### The effective hole mass of crystals of three elements: looking for a match

Here, 14 crystals of three elements are candidates for an effective hole mass of 0.504 mₑ, with a tolerance of 0.060 mₑ. Their effective hole masses are calculated singly with mBJ, run in VASP, until one fits. Before these calculations, the structures were relaxed with a different method, PBEsol.

The table below lists the candidates together with their minimum direct gap, as obtained in earlier calculations.

\begin{tabular}{lrr}
\hline
candidate & structure & minimum direct gap (eV) \\
\hline
Al5As2P3 & I-4m2 & 2.363 \\
Cd6Te5Se & P3m1 & 1.570 \\
HfGe5N8 & R-3m & 2.110 \\
LiBeP & P4/nmm & 2.228 \\
MgGeO2 & R-3m & 2.423 \\
GeSnO4 & Pmn2\_1 & 2.752 \\
ZrSiC2 & P6\_3mc & 1.199 \\
ZnCd2Se3 & I-4m2 & 2.117 \\
PbPTe3 & P2\_1/c & 0.981 \\
In3SbP2 & I-4m2 & 0.732 \\
InBN2 & R3m & 1.550 \\
YNbO4 & Cmmm & 3.402 \\
Zn2CdS3 & P3m1 & 2.970 \\
AlGa2P3 & I-4m2 & 2.590 \\
\hline
\end{tabular}

In crystals of three elements, as earlier calculations show, a larger minimum direct gap mostly coincides with a larger effective hole mass. The search takes this tendency as its guide. The first calculation, for ZrSiC2, yields 0.349 mₑ. The last result lies below the target, which points to a crystal with a larger minimum direct gap. InBN2, at 1.550 eV, produces 0.501 mₑ. This is the crystal the search was meant to find, and it took two runs to reach it.